### Finding the biaxial strain in the (111) plane that gives C (diamond) a chosen band gap

Our task is to find the biaxial strain in the (111) plane that brings the band gap of C (diamond) to 3.989 eV, within 0.004 eV. Each trial is a calculation with PBEsol, run in VASP. Not every setting can be computed. The runs are limited to -1, -0.5, 0, +0.5 and +1 %.

A first calculation at 0 % gives 4.025 eV. Too high. Since one run gives no direction, the next run is at −1 %, and it yields 4.045 eV. This moved the value away from the target, so we go the other way. At +0.5 % the result is 3.991 eV. This is within the tolerance of the target, so the search ends after three runs.